The share of Ge replaced by Sn at which the transverse speed of sound of CaGaGeH (P3m1) reaches 2.849 km/s within 0.030 km/s is sought. It is determined by PBEsol calculations with VASP 6.6.1. Results can be obtained at 0, 33.3, 66.7 and 100 % and at no intermediate or additional settings.

A first run is made at 66.7 %, giving 2.749 km/s.

Too low. A second run at 0 % is needed to establish the direction and gives 3.096 km/s.

From a straight line through the last two results, the target is expected at about 47 %. The run at 33.3 %, the nearest possible, gives 2.908 km/s.

The search ends without a match. The results for 33.3 % and 66.7 %, which are adjacent settings, bracket 2.849 km/s, yet both fall outside the tolerance. 33.3 % comes closest, at 2.908 km/s. Linear interpolation places the target at roughly 46 %.

The runs are summarised in the following table, in order of execution.

```
share replaced (%)  transverse speed of sound (km/s)
66.7                                           2.749
0                                              3.096
33.3                                           2.908
```